Our question concerns Zn2SiSnO6 (R3): what biaxial strain in the (0001) plane brings its minimum direct gap to 2.6 eV, give or take 0.1 eV? To find out, we run PBEsol calculations in VASP. The calculations in this exercise can only be run at the following settings: -1.2, 0, +1.2 and +2.4 %.

As a starting point we take +2.4 %, and the result is 2.1 eV. Run one took an extreme setting and fell short. Settings on one side are all that is left. Trying +1.2 % gives 2.3 eV.

The last step went in the right direction but not far enough, so we go on to 0 %, which gives 2.4 eV. Since the last step helped but fell short, we take a further step to −1.2 %. The result is 2.6 eV. This result is within the tolerance, which completes the search.